Choice of the biaxial strain in the (001) plane for a given minimum direct gap of NaMgF3 (Pnma)

At which biaxial strain in the (001) plane does the minimum direct gap of NaMgF3 (Pnma) reach 7.977 eV, within 0.010 eV? We answer this with r2SCAN calculations in the unnamed code. Only the settings 0, +0.75, +1.5 and +2.25 % can be used.

We start at +2.25 %. The result is 7.826 eV. The first run used a setting at one end of the range. Its result was too low. Only settings on one side remain, so the next run uses +1.5 %. It gives 7.904 eV. A straight line through the last two runs reaches the target at about +0.80 %. The nearest available setting is +0.75 %. It gives 7.979 eV. That is close enough to 7.977 eV. No further runs are needed.

The table below lists all runs in the order they were made.

| strain (%) | minimum direct gap (eV) |
|---|---|
| 2.25 | 7.826 |
| 1.5 | 7.904 |
| 0.75 | 7.979 |